The aim is to find, among 10 crystals of space group Pmm2 that contain arsenic, one with a shear modulus of 19.65 GPa, within 0.70 GPa. Candidates are calculated one by one with MACE-MPA-0 in MACE.

The table lists the formation energy of every candidate, taken from earlier calculations.

| candidate | formation energy (eV/atom) |
|---|---|
| AlGa3Bi3As | -0.047 |
| Ga3InSbAs2P | -0.275 |
| Al8AsP7 | -0.615 |
| In4SbAs2P | -0.198 |
| TaBe2SbAs4 | 0.040 |
| Ga4SbAs2P | -0.304 |
| Mg2CdAsP | -0.363 |
| Al4SbAs2P | -0.410 |
| In4SbAsN2 | 0.132 |
| Al3GaSbAs3 | -0.353 |

The choice follows a trend seen in earlier results for crystals of space group Pmm2 that contain arsenic: where the formation energy is higher, the shear modulus is mostly lower. Run 1 is Ga4SbAs2P. Its shear modulus is 32.57 GPa. Since the value is above the target, a candidate with a higher formation energy follows: TaBe2SbAs4, at 0.040 eV/atom. Result: 19.97 GPa. The target value 19.65 GPa is met by this crystal, and the search stops.